From a set of 9 crystals of space group P2/m, a crystal with a volume per atom of 28.922 Å³, within 0.400 Å³, is to be found. For this, PBE+D3(BJ) calculations in GPAW are carried out on one candidate after another. For all candidates, the mean atomic mass is available beforehand, as listed below.

```json
[
  {"candidate": "ZrTi3S8", "mean atomic mass (u)": 40.94},
  {"candidate": "CaMgCd2Cl8", "mean atomic mass (u)": 47.73},
  {"candidate": "NbPtTe4", "mean atomic mass (u)": 133.06},
  {"candidate": "Al4Se3S3", "mean atomic mass (u)": 44.10},
  {"candidate": "Al4Te3Se3", "mean atomic mass (u)": 72.76},
  {"candidate": "HfTaSe2S2", "mean atomic mass (u)": 96.92},
  {"candidate": "VPtSe4", "mean atomic mass (u)": 93.65},
  {"candidate": "Sb4Te3Se3", "mean atomic mass (u)": 110.68},
  {"candidate": "Zr2TiSnTe8", "mean atomic mass (u)": 114.15}
]
```

Earlier results for crystals of space group P2/m show that those with a higher mean atomic mass mostly have a larger volume per atom. This guides the choice of candidates. The first crystal taken up is CaMgCd2Cl8, and its volume per atom is found to be 24.760 Å³. To bring the result up, a candidate with a higher mean atomic mass is needed. The next calculation is for VPtSe4, with a mean atomic mass of 93.65 u, and gives 20.009 Å³. The value for VPtSe4 lies further from the target than before, although the rule of thumb suggested otherwise. Factors other than the mean atomic mass therefore play a role. The search is continued. As the value is too low, a candidate with a higher mean atomic mass is selected, namely Zr2TiSnTe8, with 114.15 u. Its result is 28.697 Å³. With this result inside the tolerance, the search identifies this crystal as the one sought.